We seek the biaxial strain in the (001) plane at which the mean nearest-neighbour distance of In5As3N2 (C2) comes to 2.3541 Å, within 0.0006 Å. Each run is a calculation with LAK in VASP. Calculations can be run only at the settings -1.5, -1, -0.5 and 0 %.

A first calculation at 0 % gives 2.3578 Å.

The value so far is too high. It is known that stretching a crystal usually moves its atoms apart. The next setting is therefore −1 %, on the side this points to. It gives 2.3502 Å.

By a linear estimate, the target lies at about −0.49 %. The closest setting we can use is −0.5 %, which gives 2.3538 Å.

This meets the target of 2.3541 Å within the tolerance. The search stops after three runs.